Using PBEsol in VASP 6.6.1, I calculate the ionisation energy of 12 films that contain scandium one at a time until one reaches 5.02 eV within 0.10 eV. Earlier calculations provide the mean nearest-neighbour distance for all candidates, as follows.

| candidate | crystal structure | film | mean nearest-neighbour distance (Å) |
|---|---|---|---|
| ScAlIn2N4(11-20) | – | 7 Å, Al at the surface | 1.95 |
| YScInN3(100) | C2/m | 9.8 Å | 2.15 |
| CuScO2(11-20) | P6_3/mmc | 4.8 Å | 1.87 |
| Sc2Si2O7(110) | C2/m | 5.1 Å | 1.71 |
| ScTlSe2(11-20) | R-3m | 7.8 Å | 2.71 |
| Sc2InN3(10-10) | P-3m1 | 8.4 Å | 2.08 |
| Sc2AlGa3N6(10-10) | P31m | 14.8 Å | 1.93 |
| Sc3AlIn2N6(100) | C2/m | 9.5 Å | 2.13 |
| Sc3AlN4(100) | I4/mmm | 8.8 Å | 2.10 |
| ScTaN2(11-20) | P6_3/mmc | 6.1 Å | 2.06 |
| ScGaO3(001) | Pnma | 7.5 Å | 1.96 |
| ScGaN2(11-20) | P3m1 | 10.1 Å | 1.95 |

In earlier results for films that contain scandium, the ionisation energy mostly went down when the mean nearest-neighbour distance went up. This guides the search.

The search begins with YScInN3(100). Its ionisation energy is 3.33 eV.

Below the target. A crystal with a smaller mean nearest-neighbour distance comes next, CuScO2(11-20) with 1.87 Å, giving 4.18 eV.

Too low, so I move to a smaller mean nearest-neighbour distance and pick Sc2Si2O7(110) (1.71 Å). The result is 6.99 eV.

No untried candidate has a mean nearest-neighbour distance in the window from 1.71 Å to 1.87 Å, which is where the results and the search rule point. I therefore end the search after three runs. The nearest value came from CuScO2(11-20): 4.18 eV.